To find which of 8 crystals that contain germanium reaches an effective hole mass of 1.373 mₑ, to within 0.050 mₑ, the candidates go through r2SCAN+rVV10 calculations in the unnamed plane-wave code one at a time. Before these calculations, the crystal structures were relaxed with rVV10. Earlier calculations give the minimum direct gap of each candidate, as listed below.

```
candidate     structure  minimum direct gap (eV)
GeSnBi4Te8         C2/m                    0.635
Ge3Sn5O8             Cm                    2.253
Ge3SnSe2S2           Pm                    1.447
Ge4Te2SeS            Pm                    0.874
GePbO2           P4/nmm                    1.893
ZnGeO2             Pmma                    0.321
Ge6Sn2Te3Se5         Pm                    0.723
GeBi2Te2S2          R3m                    0.746
```

Earlier results for crystals that contain germanium show that those with a larger minimum direct gap mostly have a larger effective hole mass. This guides the choice of the next candidate. For ZnGeO2, the first candidate, the result is 0.940 mₑ. The value is below the target, so the next choice is GeBi2Te2S2, with a larger minimum direct gap of 0.746 eV, and it gives 1.406 mₑ. This is the crystal the search was looking for, found after two runs.